Which of 12 crystals of space group R3m has a volume per atom of 10.42 Å³, to within 0.80 Å³? We calculate the volume per atom for one candidate at a time, using PBE in VASP 6.6.1.

Each candidate is listed below together with its mean atomic mass, which is known beforehand.

| candidate | mean atomic mass (u) |
|---|---|
| SiC4 | 15.23 |
| FeAuSe2 | 102.69 |
| BiAs | 141.95 |
| Cd2Pb3SeS4 | 105.36 |
| BaPbTeSe | 137.78 |
| Ni2Cu4Pt | 80.95 |
| NaAgIBr | 84.42 |
| GaIn3P4 | 67.26 |
| SrZrHfPbO6 | 66.05 |
| AlIn4As5 | 86.09 |
| TaNb2VN4 | 59.22 |
| Ti4AlCN4 | 28.65 |

Earlier results give a useful hint here. For crystals of space group R3m, a higher mean atomic mass mostly goes together with a larger volume per atom, so we can use the mean atomic mass of each candidate to guide the choice. The search opens with GaIn3P4, whose volume per atom is 25.05 Å³. Since the result is too high, we choose SiC4, whose mean atomic mass of 15.23 u is lower. The calculation gives 7.61 Å³. If the last two results are joined by a straight line, the target falls at a mean atomic mass of about 23.61 u. The remaining candidate closest to this is Ti4AlCN4, with 28.65 u, and we find 9.57 Å³. The value lies below the target, so the next candidate should have a higher mean atomic mass. We take TaNb2VN4, with 59.22 u, and obtain 10.33 Å³. This crystal is therefore the one we were looking for.